We want to find the biaxial strain in the (0001) plane at which the volume per atom of ZrSeS (P3m1) comes to 24.60 Å³, to within 0.05 Å³, and use rev-vdW-DF2 calculations in Quantum ESPRESSO 7.5 for this purpose. Runs exist for 0, +1, +2 and +3 % and for no other settings, so the question has to be answered on this grid.

The first run, at 0 %, gives 23.88 Å³. Our current result is too low. We know from physics that stretching a crystal usually gives it more volume. This points to +2 % as the next setting, and the calculation gives 24.61 Å³.

This is within the tolerance of the target, so the search ends here. By interpolation between the runs, exactly 24.60 Å³ corresponds to about +1.97 %.